# Finding the biaxial strain in the (100) plane that gives HC4BrN (P-1) the wanted band gap

Let's find which biaxial strain in the (100) plane brings the band gap of HC4BrN (P-1) to 1.70 eV, within 0.01 eV. The calculations use r2SCAN+D4 in the unnamed plane-wave code. The set of possible runs is limited to 0, +1.2, +2.4 and +3.6 %.

Our first setting is 0 %, and it gives 1.63 eV. So the opening run was at the edge of the range, and it gave too low a value. There is no room to go further out, which means every remaining candidate is on one side. We take +2.4 % next and get 1.70 eV. Since this is within the tolerance of the target value, there is no need for another run.